# Matching a target density within a set of crystals that contain tungsten

Using VASP with PBE, we go through 9 crystals that contain tungsten, one at a time, to find a density of 6.6 g/cm³ within 0.2 g/cm³.

For every candidate, the mean atomic mass is already known and listed here.

<table>
<tr><th>candidate</th><th>mean atomic mass (u)</th></tr>
<tr><td>Li2TiWO6 (Pmm2)</td><td>34</td></tr>
<tr><td>HfWO4 (Cmmm)</td><td>71</td></tr>
<tr><td>TiWGe (P-62m)</td><td>101</td></tr>
<tr><td>ZrTa4WC6 (P3m1)</td><td>89</td></tr>
<tr><td>Zr3HfW2N6 (P-3m1)</td><td>75</td></tr>
<tr><td>Ta3Cr2WC6 (P3)</td><td>75</td></tr>
<tr><td>NbWO4 (Pmn2_1)</td><td>57</td></tr>
<tr><td>WC (wurtzite)</td><td>98</td></tr>
<tr><td>NbWMo2 (Heusler)</td><td>117</td></tr>
</table>

Earlier results for crystals that contain tungsten show that those with a higher mean atomic mass mostly have a higher density. We use this to guide the choice. First up is NbWMo2. Its density is 11.9 g/cm³. With the result above the target, the next choice is HfWO4, which has a lower mean atomic mass of 71 u. Its result is 9.7 g/cm³. Too high. We move to Li2TiWO6, whose mean atomic mass is lower at 34 u, and get 4.7 g/cm³. Drawing a straight line through the two latest results suggests a mean atomic mass of about 48 u. The closest remaining candidate is NbWO4 (57 u), which gives 8.1 g/cm³. After four runs, the search ends without a match. Judging by the results so far and the rule that guided the search, the crystal we want should have a mean atomic mass between 34 u and 57 u, but none of the untried candidates falls in that range. The closest result came from NbWO4, at 8.1 g/cm³.